PBE+D4 calculations in VASP, one candidate at a time, seek an effective hole mass of 0.545 mₑ (within 0.090 mₑ) among 12 crystals that contain oxygen. Geometries come from a prior relaxation with PBE.

Values of band gap for the candidates, taken from earlier calculations:

```
candidate,band gap (eV)
Na6IBrO2 (P4/mmm),1.90
CaZnCd2O4 (Pm),0.73
Zn4CdO5 (Cm),0.32
MgSiO3 (C2/m),4.44
ZnO (P6_3mc),0.66
MgZn3CdO5 (Cm),0.75
Cd4B3SbO10 (Cm),1.75
AlGaIn2O6 (R3),1.96
Zn6Al3GaO12 (Cm),1.46
MgO (P6_3mc),3.45
MgZnCd2O4 (Pm),0.54
AlGaIn2O6 (P-6m2),1.66
```

Among crystals that contain oxygen, those with a larger band gap have mostly had a larger effective hole mass in earlier results, and the choice of candidates follows this.

For Na6IBrO2, the first candidate, the effective hole mass is 1.347 mₑ. This is too high, so a crystal with a smaller band gap comes next: CaZnCd2O4, with 0.73 eV. It gives 0.516 mₑ. With the result inside the tolerance of the target, this crystal is the one sought. The search took two runs.